# Setting the volume per atom of InP (zinc blende) by strain along [111] under uniaxial stress

At what strain along [111] under uniaxial stress does the volume per atom of InP (zinc blende) reach 25.285 Å³, within 0.030 Å³? Calculations with PBEsol in Quantum ESPRESSO 7.5 answer this. Only -2.4, -1.2, 0, +1.2 and +2.4 % are open to calculation.

The first setting tried is +1.2 %. It yields 25.589 Å³.

The result is too high, and stretching a crystal usually gives it more volume. So −1.2 % is the next setting. It yields 25.266 Å³. This is within the tolerance. The search ends.